Goal: the pressure where Nb3CrN4 (Imm2)'s lattice parameter a comes to 2.9062 Å, within 0.0020 Å. Calculations are done with r2SCAN in the unnamed plane-wave code. We can run the calculation at 0, 3, 6 and 12 GPa only.

We begin at 0 GPa and get 2.9106 Å. The current value is too high. Physics tells us that pressure usually shortens the lattice parameters. This points to 6 GPa, which gives 2.8918 Å. One result at 0 GPa and one at 6 GPa lie on either side of the target. So we run at 3 GPa. The result is 2.9010 Å. The target 2.9062 Å lies between the results for 0 GPa and 3 GPa. Neither result is within the tolerance. The closest is 0 GPa, with 2.9106 Å. A straight line between the two results reaches the target at about 1.4 GPa.